# Searching crystals of three elements for a target band gap

We are looking among 11 crystals of three elements for one with a band gap of 1.83 eV, give or take 0.10 eV. Candidates are calculated one by one with r2SCAN+rVV10 in VASP 6.6.1. Structural relaxation was done separately and earlier, with PBEsol.

Each candidate's mean atomic mass is known beforehand and is listed here.

```
candidate  structure  mean atomic mass (u)
Co2Rh2Ru      I4/mmm                  85.0
Ga3In2N5         R3m                  50.9
ScHfB2        Pmc2_1                  61.3
Al5RhW2       P4/mmm                  75.7
ScAlO3           R32                  24.0
HfTiO4         I-4m2                  48.4
FeSbO3           R3c                  45.1
InBP2           P3m1                  46.9
ScGaN2          R-3m                  35.7
CuAuSn        I4/mmm                 126.4
GaAlN2           R3m                  31.2
```

Earlier work on crystals of three elements gives a useful rule of thumb: higher mean atomic mass, mostly smaller band gap. That is what steers the next pick.

Our first run is on ScHfB2, which gives 0.00 eV.

The result is below target, so a lower mean atomic mass is called for. GaAlN2 has 31.2 u and comes out at 3.17 eV.

The straight line through the two most recent results hits the target at about 43.9 u in mean atomic mass. Nearest remaining is FeSbO3, at 45.1 u, giving 0.94 eV.

Linear estimate from the last two results: a mean atomic mass of about 39.6 u. Among the candidates left, ScGaN2 is closest (35.7 u) and gives 1.88 eV.

This crystal fits the requirement, which wraps up the search after four runs.